Finding a target surface energy among films that contain selenium

Which of 12 films that contain selenium has a surface energy of 0.350 J/m², within 0.020 J/m²? The surface energy is calculated for one candidate at a time with PBEsol in GPAW 26.7.0.

The table lists the mean nearest-neighbour distance of each candidate, taken from earlier calculations.

| candidate | crystal structure | film | mean nearest-neighbour distance (Å) |
|---|---|---|---|
| CsKSe(110) | half-Heusler | 14.2 Å | 3.37 |
| CuSe2(100) | Pnnm | 12.5 Å | 2.39 |
| V2SeS(100) | Pmmn | 6.4 Å | 2.29 |
| Hg2SeS(11-20) | P3m1 | 8.5 Å | 2.52 |
| Zn3SeS2(11-20) | P3m1 | 7.7 Å | 2.29 |
| SnPb2TeSe2(010) | Imm2 | 9.3 Å | 2.94 |
| InAuSe2(11-20) | R3m | 6.5 Å | 2.52 |
| MgSe(110) | zinc blende | 6.3 Å | 2.52 |
| InAgSe2(110) | I-42d | 6.4 Å | 2.55 |
| ZnHgSe2(10-10) | P6_3mc | 7.2 Å | 2.45 |
| Sc2TeSeO(11-20) | R3m | 5.5 Å | 2.32 |
| K4TeSe(11-20) | R-3m | 11.1 Å | 3.26 |

For films that contain selenium, the surface energy mostly falls as the mean nearest-neighbour distance rises. Earlier results show this. The choice of the next candidate follows it. Sc2TeSeO(11-20) is calculated first. It gives 0.627 J/m². The result is above the target. The next candidate should have a larger mean nearest-neighbour distance. Hg2SeS(11-20), at 2.52 Å, gives 0.179 J/m². By a straight line through the last two results, the target lies at a mean nearest-neighbour distance of about 2.44 Å. Among those not yet calculated, ZnHgSe2(10-10) is closest, with 2.45 Å. Its result is 0.282 J/m². The last two points, joined by a straight line, reach the target near a mean nearest-neighbour distance of 2.40 Å. CuSe2(100) is the nearest candidate left (2.39 Å). It gives 0.528 J/m². This search ends with no crystal found. It used four runs. The wanted mean nearest-neighbour distance is expected between 2.39 Å and 2.45 Å, based on the results and the search rule. The candidates not yet computed all fall outside that range. The best result is 0.282 J/m², obtained for ZnHgSe2(10-10).